# A target ionisation energy among films with (11-20) faces

Among 10 films with (11-20) faces, which reaches an ionisation energy of 5.4 eV to within 0.1 eV? Calculations with GPAW 26.7.0 at the PBE level, one crystal at a time, decide it. Structures were relaxed beforehand with PBEsol.

Earlier calculations give the band gap of each candidate:

```
candidate,crystal structure,film,band gap (eV)
GaInSbAs(11-20),R3m,6.5 Å,0.24
AlIn2Sb3(11-20),P3m1,4.5 Å,1.26
CdGeAsP(11-20),R3m,8.2 Å,0.47
CsRbSnF6(11-20),P3m1,12.4 Å,5.17
AlGaInP3(11-20),P3m1,7.9 Å,1.38
Zn2SeS(11-20),R3m,3.9 Å,2.93
ZnS(11-20),wurtzite,9.5 Å,2.72
Cd2HgTe2Se(11-20),P3m1,9.0 Å,1.14
MgSnO3(11-20),R-3,5.3 Å,2.03
ScCuS2(11-20),P3m1,5.6 Å,0.94
```

Among films with (11-20) faces, a larger band gap has mostly gone with a higher ionisation energy in earlier results. The choice follows this. The first candidate is GaInSbAs(11-20), with an ionisation energy of 4.6 eV. Since the value is too low, we pick AlGaInP3(11-20) with its larger band gap (1.38 eV) and obtain 5.4 eV. The target, 5.4 eV, is met within tolerance, so the search ends with this crystal after two runs.